## Finding the biaxial strain in the (0001) plane at which IrSn (NiAs type) reaches a target strain normal to the plane

At what biaxial strain in the (0001) plane is the strain normal to the plane of IrSn (NiAs type) 1.27 %, to within 0.10 %? We find out with PET-OMat-S calculations in UPET 0.3.1. Runs are possible only at -1.6, -0.8, +0.8 and +1.6 %.

The first try uses +0.8 % and yields −0.68 %. The current result is too low. It is known that a crystal that is stretched in a plane usually gets thinner across it. This points to −0.8 %, which gives 0.65 %. A linear estimate places the target at about −1.55 %. Since −1.6 % is the nearest available setting, the next run uses it and gives 1.27 %. That is within the tolerance. The search ends after three runs.

The following table gives every run, in the order it was made.

| strain (%) | normal strain (%) |
|---|---|
| 0.8 | −0.68 |
| −0.8 | 0.65 |
| −1.6 | 1.27 |